# How the biaxial strain in the (0001) plane can bring InGaZnO4 (R3m) to a wanted mean nearest-neighbour distance

At which biaxial strain in the (0001) plane does the mean nearest-neighbour distance of InGaZnO4 (R3m) come to 1.9880 Å, within 0.0003 Å? This question is answered here with PBEsol calculations in Quantum ESPRESSO. Only the settings -2.4, -1.2, 0, +1.2 and +2.4 % were available for the runs.

At 0 %, the first calculation gives 1.9821 Å. It is known that stretching a crystal usually moves its atoms apart. As the current value was too low, this pointed towards +1.2 %, and that run returned 1.9872 Å. The last step went in the right direction but not far enough, so the next run was made further on at +2.4 %, which gives 1.9879 Å. As this falls within the allowed deviation from 1.9880 Å, the search stopped here, having taken three runs in total.